## Screening crystals of space group Pm for a given density

The goal is a crystal with a density of 15.481 g/cm³. A deviation of up to 0.300 g/cm³ is accepted. There are 12 crystals of space group Pm to choose from. We calculate them one by one with PBE in SIESTA 5.4.2. The known mean atomic mass of the candidates is as follows.

| candidate | mean atomic mass (u) |
|---|---|
| Ni8Si3Ge | 52.2 |
| Co2Pd4SiGe2 | 79.7 |
| Mn3AuIrMo3 | 105.2 |
| WSnO5 | 54.6 |
| SrPbS2O6 | 45.5 |
| In8Sb3P5 | 89.9 |
| TaNbW2 | 160.4 |
| Ta2VMoP4 | 79.1 |
| Mg4AgBi2Sb3 | 98.8 |
| Al2Ga2Sb3P | 73.7 |
| NiPd2PtSi4 | 72.4 |
| Pd2Ir2Si3Ge | 94.3 |

In earlier results for crystals of space group Pm, the mean atomic mass and the density mostly rise together. A higher mean atomic mass thus points to a higher density. This guides the choice.

First comes Co2Pd4SiGe2. Its result is 9.173 g/cm³. Too low. The next candidate should have a higher mean atomic mass. Mn3AuIrMo3, at 105.2 u, gives 12.429 g/cm³. Since the result is too low, TaNbW2 comes next. Its mean atomic mass of 160.4 u is higher. The calculation gives 15.611 g/cm³. This is the crystal that was sought.